# Finding the strain along [111] under uniaxial stress at which HfC (zinc blende) reaches a chosen mean nearest-neighbour distance

Calculations with SevenNet-l3i5+D3(BJ) in SevenNet are used to find out which strain along [111] under uniaxial stress brings the mean nearest-neighbour distance of HfC (zinc blende) to 2.1611 Å, to within 0.0005 Å. No settings other than -1.2, 0, +1.2 and +2.4 % can be used in the calculations.

The search starts at 0 %, where the result is 2.1700 Å. Because stretching a crystal usually moves its atoms apart, and the value at this point is too high, it makes sense to move to -1.2 %. This run gave 2.1613 Å. With this value inside the tolerance, the search is finished.